We want the biaxial strain in the (0001) plane at which RuMo (WC type) has a Fermi velocity of 4.558 ×10⁵ m/s. A deviation of up to 0.050 ×10⁵ m/s is acceptable. The calculations use r2SCAN+SOC in the unnamed plane-wave code. Runs are available only at -1.2, 0, +1.2 and +2.4 %.

At 0 %, the first run yields 5.237 ×10⁵ m/s.

This value is too high. One run does not show which way to go. So a second run is made at -1.2 %, and it gives 5.578 ×10⁵ m/s.

The last two runs define a straight line. That line hits the target at roughly +2.4 %. The run at +2.4 %, the nearest setting, gives 4.542 ×10⁵ m/s.

The target was 4.558 ×10⁵ m/s. This result lies within the tolerance, so we stop after three runs.